## Finding the right pressure for a target lattice parameter a of BaSe (rock salt)

We want to find the pressure at which BaSe (rock salt) has a lattice parameter a of 6.584 Å, to within 0.005 Å. The calculations use PET-OMat-S+D3(BJ) in UPET. Only the settings 0, 0.5, 1 and 2 GPa can actually be computed here.

A first run at 0 GPa comes out at 6.609 Å. So far the result is too high. We know that pressure usually shortens the lattice parameters. That points us to 1 GPa, and this run gives 6.555 Å.

Going by a straight line through the two latest runs, the target sits at about 0.46 GPa. We run at 0.5 GPa and obtain 6.581 Å. That meets the target, so we stop after three runs.